We search 15 crystals that contain scandium for a Debye temperature of 497.9 K, within 10.0 K, using PET-OMat-S calculations in UPET 0.3.1, one candidate after another.

Known from earlier calculations, the volume per atom of each candidate is given in the following table.

```
candidate   structure  volume per atom (Å³)
Sc4GaN5          R-3m                11.186
ScInN2         P4/nmm                12.300
NaScNi4Si2      P-6m2                15.317
ScCrH2           Pmmm                10.092
Sc6TlSnB2       Fm-3m                20.387
ScS         NiAs type                18.194
Sc5Al2N7         C2/m                10.731
Y3Sc4N7          C2/m                12.916
LuScC3N6           Cm                11.691
Y3Sc3InN7         R3m                13.093
Y4Sc2InBN8         Pm                14.146
ScTlTe2          R-3m                32.194
ScV2BrN2        P-6m2                13.281
ScTaO4         I4_1md                12.158
Sc4Ga3N7         C2/m                10.861
```

For crystals that contain scandium, the volume per atom and the Debye temperature mostly move in opposite directions in earlier results, with a larger volume per atom going with a lower Debye temperature. The choice below follows this.

As a first candidate, Sc4Ga3N7 gives 689.5 K.

With the value above the target, ScS is chosen for its larger volume per atom of 18.194 Å³. It yields 466.1 K.

Drawing a straight line through the last two results gives a volume per atom of about 17.150 Å³. The closest remaining candidate is NaScNi4Si2, at 15.317 Å³, which gives 385.9 K.

Moving to NaScNi4Si2 took the value away from the target. Since volume per atom does not tell the whole story, the search continues. With the value below the target, LuScC3N6 is chosen for its smaller volume per atom of 11.691 Å³. It yields 500.1 K.

Here the search ends, since this is the crystal we wanted.